For SnPbO3 (cubic perovskite), I searched for the pressure that sets its minimum direct gap to 2.029 eV, within 0.040 eV, using PBE in CP2K. I could only run the calculations at 0, 3, 6 and 9 GPa, so the answer has to come from those settings.

At 0 GPa, the result is 1.459 eV. Because I had started at an extreme setting and fallen short, there was only one direction left to go. I moved to 3 GPa and obtained 1.742 eV. A straight line through the last two runs reaches the target at about 6.0 GPa. The nearest setting available is 6 GPa, and it gives 2.005 eV. That is close enough to the target of 2.029 eV, so the search ends after three runs.

The table below lists every run I have just described, in the order in which I carried them out.

```
pressure (GPa)  minimum direct gap (eV)
0                                 1.459
3                                 1.742
6                                 2.005
```